# Which biaxial strain in the (0001) plane gives ZnCu (R-3m) the density we want?

At which biaxial strain in the (0001) plane does the density of ZnCu (R-3m) reach 7.993 g/cm³, to within 0.010 g/cm³? Calculations with PBE in SIESTA can answer that. Here the choice is restricted: a run can be set up at 0, +0.75, +1.5 and +2.25 %, but nowhere else.

To begin with, a calculation at 0 % yields 8.262 g/cm³. It is well established that stretching a crystal usually lowers its density. Given that the current value is too high, +1.5 % is the natural next choice, and it yields 8.074 g/cm³.

A linear estimate puts the target at about +2.15 %. With +2.25 % as the closest available setting, the calculation returns 7.992 g/cm³. That meets the target within the tolerance, so no further runs are needed.